### Search over biaxial strain in the (001) plane for a target mean nearest-neighbour distance of MgZnSn4O10 (Amm2)

The aim is a mean nearest-neighbour distance of 2.0307 Å for MgZnSn4O10 (Amm2), within 0.0009 Å, and the biaxial strain in the (001) plane needed for it is determined by calculation (PET-OMat-S, UPET). The choice of setting is confined to -2, -1, 0, +1 and +2 %, as runs cannot be performed anywhere else.

A first run was made at 0 %, giving 2.0401 Å.

The result so far is too high. Given that stretching a crystal usually moves its atoms apart, the appropriate next setting is -1 %, and the value obtained with it is 2.0358 Å.

A straight line through the last two runs reaches the target at about -2.2 %. The nearest available setting, -2 %, was run next and gave 2.0308 Å.

As the target is reached within the tolerance, the search is stopped. Three runs were made in all.